The task is to find the share of Ga replaced by Al at which Ga2O3 (R-3c) has a band gap of 6.0 eV, within 0.2 eV, using PBEsol in Quantum ESPRESSO. The choice is limited to 0, 25, 50, 75 and 100 %, since runs are possible only there.

The first run, at 0 %, gives 2.7 eV.
Too low at the end of the range: the first run leaves only one side to search. Running 25 % next gives 3.3 eV.
The target is still further on, so 50 % comes next. It gives 3.9 eV.
The step was in the right direction but too short. Going on to 75 % gives 4.8 eV.
Right direction, not far enough: the next run, at 100 %, gives 6.0 eV.
This meets the target of 6.0 eV within the tolerance after five runs.